This entry records a search for the biaxial strain in its plane at which MoS2 (single layer) attains a film height of 3.04 Å to within 0.01 Å, using PBEsol in GPAW. For this question the available runs cover 0, +1, +2 and +4 % only.

The opening run is made at 0 % and comes out at 3.12 Å.
Too high at the extreme setting, so the next run moves inward. At +2 % the result is 3.08 Å.
Taking a straight line through the previous two runs, the target falls at about +4.0 %, and the closest setting that can be used, +4 %, produces 3.04 Å.
This meets the target of 3.04 Å within the tolerance, and the search is complete.